At which strain along [11-20] under uniaxial stress does the volume per atom of Lu8Te (P-62m) come to 28.61 Å³? We accept results within 0.02 Å³. The calculations use PET-OMat-S in UPET. Only the following settings are possible for the runs: -3, -2, -1 and 0 %.

We begin with a run at -3 %. It gives 28.52 Å³.
The value so far is too low. We know that stretching a crystal usually gives it more volume. So the next run used -2 %. It gave 28.62 Å³.
This is within the tolerance of the target, so the search ends.
If we interpolate between the runs, the value would be exactly 28.61 Å³ at about -2.10 %.